### Selecting one of the crystals of space group P6_3/mmc by its density

Among 13 crystals of space group P6_3/mmc, we seek one whose density is 8.7 g/cm³, to within 0.5 g/cm³. Each candidate is calculated in turn with rev-vdW-DF2, using CP2K.

The mean atomic mass of each candidate is already known and is listed below.

```
candidate  mean atomic mass (u)
V2AlC                      35.2
NbP                        61.9
Hf2AlC                     99.0
GaC                        40.9
TaSn                      149.8
Au                        197.0
NbC                        52.5
KNbS2                      49.0
WN                         98.9
WSe2                      113.9
NbS2                       52.3
BaO                        76.7
CuScO2                     35.1
```

Earlier results for crystals of space group P6_3/mmc show that those with a higher mean atomic mass mostly have a higher density as well. This guides the choice of the next candidate.

We begin with V2AlC, for which the calculation gives 4.9 g/cm³.

As the result is too low, we proceed to BaO, whose mean atomic mass of 76.7 u is higher. The calculation gives 4.9 g/cm³.

Too low a value calls for a higher mean atomic mass. The next candidate is WSe2, at 113.9 u, and it yields 9.0 g/cm³.

The value is within the tolerance of the target, and this crystal is the one sought.